At which biaxial strain in the (100) plane does the volume per atom of Ba2ZrTiO6 (P4/mmm) hit 13.76 Å³, within 0.02 Å³? We find out by running rigid-ion Morse calculations in LAMMPS. The choice is restricted to the settings we can actually run, which are -2.4, -1.6, -0.8 and 0 %.

Starting point: −1.6 %, which gives 13.47 Å³.

So far the result is too low. We know that stretching a crystal usually gives it more volume, so that points to −0.8 % as the next setting. It gives 13.62 Å³.

The straight line through the two most recent runs hits the target around −0.05 %. At 0 %, the nearest available setting, we get 13.77 Å³.

Good enough: it is inside the tolerance band around 13.76 Å³, so no further runs are needed.